I looked for the share of Zn replaced by Mg that brings the density of ZnO (rock salt) to 7.0 g/cm³, within 0.2 g/cm³, using PBEsol in Quantum ESPRESSO. Keep in mind that runs are only possible at 0, 25, 50, 75 and 100 %, so the answer has to be one of those settings.

I started at 50 % and got 5.3 g/cm³.

The value is below the target, but a single run doesn't show the direction. A second run at 0 % gives 7.0 g/cm³.

Good enough, as it's inside the tolerance, and the search ends there.